For TaNbAsP (Imm2) we search for the biaxial strain in the (010) plane that gives a mean nearest-neighbour distance of 2.5379 Å within 0.0020 Å. Each run is a PBEsol calculation in GPAW 26.7.0. Calculations can be done at -3.6, -2.4, -1.2 and 0 %, and at no other setting.

We start at -2.4 % and get 2.5148 Å.

The value so far is too low. Since stretching a crystal usually moves its atoms apart, the next setting to try is 0 %, which gives 2.5383 Å.

Target reached: 0 % gives 2.5383 Å, close enough to 2.5379 Å.